## Identifying a crystal of suitable mean nearest-neighbour distance among crystals of space group P3m1

The task is to identify which of 12 crystals of space group P3m1 reaches a mean nearest-neighbour distance of 2.78 Å within 0.03 Å. Calculations with SCAN in VASP treat one candidate at a time.

For all candidates, the mean atomic mass is already available, as listed below.

| candidate | mean atomic mass (u) |
|---|---|
| In2BP3 | 55.56 |
| Al2PN | 24.74 |
| GeSn2Pb3 | 155.27 |
| GaAlSb2 | 85.06 |
| NbVB | 51.55 |
| AlFeAsN | 42.94 |
| GeSn2C | 80.52 |
| Al3As2N | 40.80 |
| Al2BP3 | 26.28 |
| GaAlP2 | 39.66 |
| GaAlAs2 | 61.64 |
| AlInAsP | 61.92 |

Among crystals of space group P3m1, a higher mean atomic mass mostly goes with a larger mean nearest-neighbour distance, according to earlier results. The search makes use of this.

The first candidate is Al3As2N, with a mean nearest-neighbour distance of 2.17 Å.

To raise the value, the next candidate is GaAlSb2, with a higher mean atomic mass of 85.06 u. Its result is 2.66 Å.

Because the result is too low, GeSn2Pb3 is calculated next. Its mean atomic mass of 155.27 u is higher, and it yields 2.80 Å.

This crystal matches the target 2.78 Å, so the search stops here after three runs.